Among 9 crystals with the cubic perovskite structure, we look for one with a Debye temperature of 99.71 K within 20.00 K. PET-OMat-S calculations in UPET handle one candidate after the other.

We already know the mean atomic mass of every candidate, as the following table shows.

```
candidate  mean atomic mass (u)
BaTiO3                       47
RbPbBr3                     106
FeBiTe3                     130
CsMnF3                       49
LiTaO3                       47
RbGeBr3                      80
ScAlO3                       24
KBiO3                        59
RbSnBr3                      89
```

In earlier results, crystals with the cubic perovskite structure whose mean atomic mass is higher mostly show a Debye temperature that is lower. The choice of candidates relies on this. We start with BaTiO3, whose Debye temperature comes out as 587.06 K. The result exceeds the target. We pick RbPbBr3, with a higher mean atomic mass of 106 u, and obtain 128.41 K. Too high, so we choose FeBiTe3, whose mean atomic mass is higher at 130 u. Its result is 110.72 K. This is the crystal the search looks for, so the search stops.